Calculations with PET-OMAD-S in UPET were used to determine the pressure for which NiAgAsCl (R3m) reaches a mean nearest-neighbour distance of 2.35 Å, within 0.01 Å. The available runs are restricted to 0, 5, 10 and 20 GPa, and intermediate settings were not computed.

The search began at 0 GPa, where the value is 2.40 Å. So far the result is too high. Because pressure usually brings the atoms closer together, the search continued with 10 GPa and obtained 2.35 Å. The target, 2.35 Å, is thus reached within the tolerance after two runs, and the search ends.